Here we search for the shear strain between [110] and [001] at which the phonon-limited hole mobility at 300 K of GaSb (zinc blende) equals 1155.4 cm²/(V s) to within 60.0 cm²/(V s), using r2SCAN in VASP. The mobility also draws on other calculations: HSE06 bands from VASP, and GGA electron–phonon couplings from Quantum ESPRESSO. The workflow supports runs at 0, +0.75, +1.5 and +2.25 % and at no other settings.

We start at +1.5 %, which gives 1682.0 cm²/(V s).

That is too high, and one run does not tell us which way to go, so we try a second run at +0.75 %. It gives 1192.8 cm²/(V s).

This is close enough to the target of 1155.4 cm²/(V s), and the search ends after two runs.